## Which of the films with (110) faces that contain nitrogen has the density of states near the Fermi level we need

My goal was to find, among 13 films with (110) faces that contain nitrogen, one whose density of states near the Fermi level comes to 0.40 states/eV per atom within 0.02 states/eV per atom. I ran PBEsol calculations in VASP for one candidate at a time. I already had the mean nearest-neighbour distance of every candidate from previous calculations, listed below.

```
candidate       crystal structure    film  mean nearest-neighbour distance (Å)
ZrTi2CN2(110)              I4/mmm   4.4 Å                                2.075
HfN(110)                rock salt  12.7 Å                                2.188
ZrHfCN(110)                P4/mmm   4.6 Å                                2.202
Ti2TaWN2(110)                P4mm   6.5 Å                                2.037
GdYN2(110)                 P4/mmm   9.8 Å                                2.335
HfTiCN(110)                P4/mmm   8.9 Å                                2.129
ZrTiCN(110)                P4/mmm   9.0 Å                                2.137
Hf3C2N(110)                I4/mmm   9.1 Å                                2.214
V2N(110)                 I4_1/amd   5.6 Å                                1.889
Nb2VCN2(110)               I4/mmm   4.3 Å                                2.098
Ga2AsN(110)                  C2/m  10.2 Å                                1.939
Ti2SnBrN3(110)             P4/mmm  10.8 Å                                2.118
ZrHf2CN2(110)                I4mm   6.8 Å                                2.211
```

I chose with one rule in mind: for films with (110) faces that contain nitrogen, earlier results show the mean nearest-neighbour distance and the density of states near the Fermi level mostly move in opposite directions, so a larger mean nearest-neighbour distance points to a lower density of states near the Fermi level.

I began with ZrTiCN(110) and found a density of states near the Fermi level of 0.26 states/eV per atom. Too low. Next I took ZrTi2CN2(110), whose mean nearest-neighbour distance is smaller (2.075 Å), and got 0.49 states/eV per atom. Joining the last two results with a straight line, I expected the target at a mean nearest-neighbour distance of roughly 2.099 Å. So I took Nb2VCN2(110) (2.098 Å) and got 0.64 states/eV per atom. Nb2VCN2(110) went the wrong way, contrary to what I expected from its mean nearest-neighbour distance. So mean nearest-neighbour distance is only part of the picture, and I continued. As the last result is too high, we pick HfTiCN(110), whose mean nearest-neighbour distance of 2.129 Å is larger, and find 0.26 states/eV per atom. A straight line through the last two results puts the target at a mean nearest-neighbour distance of about 2.118 Å. Of the crystals left, Ti2SnBrN3(110) comes nearest (2.118 Å), and it gave 0.41 states/eV per atom. So this is the crystal I was looking for, and I stopped after five runs.